At what pressure does the lattice parameter c of TlBiS2 (R-3m) come to 21.9115 Å, within 0.0200 Å? To answer this, we carried out r2SCAN calculations with VASP. Runs could be performed only at 0, 0.5, 1, 1.5 and 2 GPa.

We started at 0 GPa, which gives 22.2754 Å. Our value is too high. We know that pressure usually shortens the lattice parameters, so the next setting to try is 0.5 GPa, and it yields 22.1734 Å.

Fitting a straight line to the last two points gives an estimate of about 1.78 GPa. The next run is at the nearest available setting, 2 GPa, and gives 21.9078 Å. That result lies within the tolerance, so the search stops after three runs.

Each run mentioned in the text appears in the table below, arranged in the order of calculation.

```
pressure (GPa)	c (Å)
0	22.2754
0.5	22.1734
2	21.9078
```